**Adjusting the lattice parameter c of HfTiPb2O6 (I4mm) by pressure**

For HfTiPb2O6 (I4mm), the task is to locate the pressure that gives a lattice parameter c of 8.02 Å, with a tolerance of 0.01 Å. The runs are done with rev-vdW-DF2 in CP2K 2026.2. We cannot choose the setting freely, because runs are possible only at 0, 2.5, 5 and 7.5 GPa.

We start at 5 GPa and obtain 8.07 Å. As pressure usually shortens the lattice parameters, and the present value is too high, the search moves towards 7.5 GPa. With this setting we obtain 8.02 Å. The result therefore meets the target of 8.02 Å within the tolerance, and we end the search.